Screening crystals that contain erbium for a wanted volume per atom

Among 10 crystals that contain erbium, one with a volume per atom of 25.28 Å³ (tolerance 0.50 Å³) is sought. Each candidate is calculated in turn with PBE+U in VASP 6.6.1. Known mean atomic mass of each candidate:

| candidate | mean atomic mass (u) |
|---|---|
| GdErSe3 (Pnma) | 112.28 |
| GdEr2Y3Al18 (R3m) | 51.84 |
| GdErMn12P7 (P-6) | 57.17 |
| GdEr2Al2 (Pnnm) | 109.15 |
| Ba2ErNi4O8 (Cmmm) | 53.65 |
| ErMn2F8 (I-42m) | 39.01 |
| Er2CoO4 (Cmce) | 65.35 |
| Gd2ErAl9Pt2 (Immm) | 79.63 |
| EuEr2O4 (Pnma) | 78.64 |
| SrErFe4O7 (C2) | 45.40 |

In earlier results for crystals that contain erbium, mean atomic masses and volumes per atom mostly rise together, a higher mean atomic mass going with a larger volume per atom. This guides the choice.

The first candidate is GdEr2Y3Al18, with a volume per atom of 19.47 Å³.

The result is too low. Gd2ErAl9Pt2, with the higher mean atomic mass of 79.63 u, follows and gives 18.98 Å³.

The rule of thumb fails for Gd2ErAl9Pt2: its result is further from the target. Mean atomic mass does not settle it, so the search continues. Because the value is too low, the search turns to GdErSe3, which has a higher mean atomic mass (112.28 u). The calculation gives 25.00 Å³.

So this crystal is the one sought.